The aim is to identify, among 10 crystals of space group Cmcm that contain fluorine, a crystal whose band gap is 2.45 eV within 0.30 eV. Calculations with HSE06 in VASP are performed on one candidate at a time. The calculations rest on crystal structures obtained beforehand by relaxation with PBEsol.

The mean atomic mass of each candidate is already known and is listed in the following table.

| candidate | mean atomic mass (u) |
|---|---|
| BiCN2F | 54 |
| NaNiF3 | 28 |
| GdCN2F | 43 |
| NdCN2F | 41 |
| LaCN2F | 40 |
| AgBF4 | 32 |
| NaBF4 | 18 |
| RbBF4 | 29 |
| ScCN2F | 21 |
| LiBF4 | 16 |

Among crystals of space group Cmcm that contain fluorine, previous calculations indicate that a higher mean atomic mass generally accompanies a smaller band gap. The search is directed accordingly.

The initial candidate, NdCN2F, gives a value of 3.36 eV.

This result is too high, so a crystal with a higher mean atomic mass is taken next: GdCN2F, whose mean atomic mass is 43 u. It gives 3.86 eV.

The calculation for GdCN2F departs from the target rather than approaching it. This indicates that other factors besides the mean atomic mass play a part. The search goes on. As the result is too high, BiCN2F is chosen next, its mean atomic mass of 54 u being higher. It produces 2.41 eV.

The value lies within the tolerance of the target, and the crystal sought has been identified after three runs.